We want to find the biaxial strain in the plane normal to [001] at which TiO2 (anatase) has a minimum direct gap of 2.30 eV, within 0.01 eV. The runs are done with PBEsol, using the unnamed plane-wave code. It is worth stating the constraint explicitly: the only settings available for runs are 0, +0.6, +1.2, +1.8, +2.4 and +3 %.

At 0 %, the starting point, the result is 2.44 eV. With the first run at one end of the range and its value too high, there is only one direction left to search. +1.2 % comes next and yields 2.37 eV. A linear estimate from the last two runs puts the target at roughly +2.40 %. The nearest setting is +2.4 %, which gives 2.32 eV. Treating the last two runs as lying on a straight line, the target falls at about +2.88 %. At +3 %, the nearest available setting, we find 2.30 eV. This is within the tolerance, and the search is complete after four runs.